Among 11 crystals of three elements, which one has a minimum direct gap of 3.902 eV (within 0.100 eV)? We compute candidates singly with LDA (VWN) in FLEUR MaX-R8.1. Before these calculations, r2SCAN relaxes the crystal structures. The candidates and their known mean atomic masses:

| candidate | mean atomic mass (u) |
|---|---|
| MgZnO2 (Pmmn) | 30.4 |
| Al2InAs3 (P3m1) | 65.6 |
| Si3GeO8 (C2/m) | 23.7 |
| CaGa2Se4 (I-4) | 70.8 |
| Ba3SeO2 (P-3m1) | 87.2 |
| KCdP (P4/nmm) | 60.8 |
| NaRhO2 (R-3m) | 39.5 |
| AlGa2N3 (Imm2) | 34.7 |
| Ca3ZnO4 (Pm-3m) | 31.2 |
| Al5GaN6 (P4/mmm) | 24.1 |
| ZrHfO4 (P4/mmm) | 55.6 |

To choose candidates, we use a trend from earlier results: among crystals of three elements, a higher mean atomic mass mostly comes with a smaller minimum direct gap.

First we compute Al5GaN6 and find a minimum direct gap of 3.171 eV. The value lies below the target, so the next candidate has a lower mean atomic mass: Si3GeO8 at 23.7 u, giving 3.945 eV. That matches the target 3.902 eV within the tolerance, and the search stops at this crystal after two runs.